**Finding the right share of Mg replaced by Al for the density of MgSi2 (R-3m)**

Our aim was to tune the share of Mg replaced by Al until the density of MgSi2 (R-3m) came within 0.02 g/cm³ of 2.36 g/cm³. All runs were done in UPET 0.3.1 with PET-OMat-S. The calculations could be done at 0, 25, 50, 75 and 100 % only.

The run at 100 % comes out at 2.61 g/cm³. The value from the first run, at the extreme setting, was too high. With only one direction left to go, we moved on to 50 %. This run gave 2.43 g/cm³. A linear estimate based on the last two runs gives about 31 %. We ran 25 %, as close to that as possible, and obtained 2.35 g/cm³. That is within the tolerance, so the search stops here.